We have 9 crystals that contain molybdenum and want the one whose mean nearest-neighbour distance is 2.3538 Å, give or take 0.0080 Å. Each candidate is calculated separately with rev-vdW-DF2 in VASP 6.6.1. Here are the candidates with their mean atomic mass, which is known beforehand.

```
candidate         mean atomic mass (u)
MoSe3 (Pnma)                     83.22
TaMoSe4 (Pm)                     98.80
MoSbI (P-6m2)                   114.87
Mo4Te4SeS3 (Pm)                  89.11
Mo2TeS3 (Pmn2_1)                 69.28
ZrMo2O8 (C2/m)                   37.37
Mo3Ge (Pm-3n)                    90.12
TaMoSe4 (C2/m)                   98.80
TaW2MoSe8 (Pmm2)                106.36
```

Earlier results for crystals that contain molybdenum show that those with a higher mean atomic mass mostly have a larger mean nearest-neighbour distance. That is a useful guide when choosing the next candidate.

Starting with TaMoSe4 (Pm), the result is 2.5632 Å.

To bring the value down, the next candidate needs a lower mean atomic mass. That is MoSe3, with 83.22 u, which gives 2.3588 Å.

So this crystal is the one, found after two runs.